Worked example: finding the pressure at which HfTiMo2O8 (P2/m) reaches a chosen density

Let us find the pressure at which HfTiMo2O8 (P2/m) reaches a density of 6.79 g/cm³, to within 0.01 g/cm³. We try settings one at a time, calculating each with the unnamed code at the r2SCAN level. Keep in mind that results can be obtained for 0, 2.5, 5 and 7.5 GPa only, so those are the settings we can check.

At 2.5 GPa, the first calculation gives 6.66 g/cm³. The current value is too low, and pressure raises the density. Both together point to 7.5 GPa as the next setting. Running it gives 6.79 g/cm³. The result falls within the tolerance, so the search is finished after two runs.